Goal for BaAlGeH (P3m1): find the share of Ge replaced by Si that gives a Grüneisen parameter of 1.22, to within 0.01. Runs are done in UPET at the PET-OMAD-S level. The available settings are 0, 33.3, 66.7 and 100 %, and no others can be run.

First run at 0 %: 1.33. With the first run at the end of the range and the result too high, the search can only go one way. 33.3 % comes next and gives 1.30. The last step went the right way but not far enough. Further on, at 66.7 %, the value is 1.25. Straight-line estimate: 87 %. The run at 100 %, nearest to it, yields 1.21. Target reached, and the search ends after four runs.